Searching crystals that contain palladium for a chosen volume per atom

The goal is a crystal with a volume per atom of 14.6 Å³, within 0.3 Å³, from a pool of 16 crystals that contain palladium. Calculations with r2SCAN, run in VASP 6.6.1, check the candidates one by one.

We already have the mean atomic mass of each crystal, as listed here.

| candidate | mean atomic mass (u) |
|---|---|
| PdSb4 (Ccce) | 118.69 |
| AuPd (Fd-3m) | 151.69 |
| AlPd3 (I4/mcm) | 86.56 |
| InAuPd2 (Heusler) | 131.16 |
| YPd3Ge (P4mm) | 96.16 |
| MgPd (P4/mmm) | 65.36 |
| Pd4GeSn (P-6m2) | 102.84 |
| LiAgPdH2 (Cmcm) | 44.65 |
| Zr9Pd11 (I4/m) | 99.58 |
| Ag2PdH2 (I4/mmm) | 64.84 |
| PdSiAs (half-Heusler) | 69.81 |
| InNi3Pd3Sn (Pmm2) | 91.11 |
| Pd3Sn (Fm-3m) | 109.49 |
| Mn2CoPd (P4/mmm) | 68.81 |
| PdPtS2 (P-3m1) | 91.41 |
| PdPt2RuSi4 (Pm) | 88.75 |

Within crystals that contain palladium, earlier results link a higher mean atomic mass to a larger volume per atom in most cases. That link steers the choice.

The first candidate is Ag2PdH2, with a volume per atom of 11.6 Å³.

The value falls short, which calls for a higher mean atomic mass. Next comes InNi3Pd3Sn, with 91.11 u, and it yields 15.8 Å³.

A straight-line estimate from the last two runs calls for a mean atomic mass of around 83.60 u. Next comes AlPd3, the nearest remaining candidate at 86.56 u, which gives 14.6 Å³.

This is the crystal the search was looking for, found after three runs.